To find the pressure that gives La2TiGaO6 (P4/mmm) a density of 6.834 g/cm³ (within 0.030 g/cm³), I ran a series of CHGNet 0.3.0 calculations in the chgnet package. Runs can be set up at 0, 5, 10, 15 and 20 GPa, but not at any setting other than these.

The first calculation is at 0 GPa and yields 6.663 g/cm³. Here it helps to recall that pressure raises the density. The value is currently too low, so the next run uses 10 GPa and gives 7.018 g/cm³. Fitting a straight line to the last two runs gives roughly 4.8 GPa. Taking the nearest available setting, 5 GPa, the result is 6.846 g/cm³. That counts as a match for the target, and the search is finished after three runs.